### Finding the pressure that gives BaAl4 (I4/mmm) a target mean nearest-neighbour distance

The search looks for the pressure that brings the mean nearest-neighbour distance of BaAl4 (I4/mmm) to 2.75 Å within 0.01 Å, using PET-MAD-S 1.6 calculations in UPET. Runs are possible only at 0, 2, 4 and 8 GPa.

Starting at 0 GPa, the result is 2.87 Å. It is known that pressure usually brings the atoms closer together. As the value so far is too high, 4 GPa is chosen next and yields 2.80 Å.

The last two runs give a linear estimate of about 6.9 GPa, so the next run is at 8 GPa, the nearest available setting. It gives 2.75 Å. This is within the tolerance, so the search ends.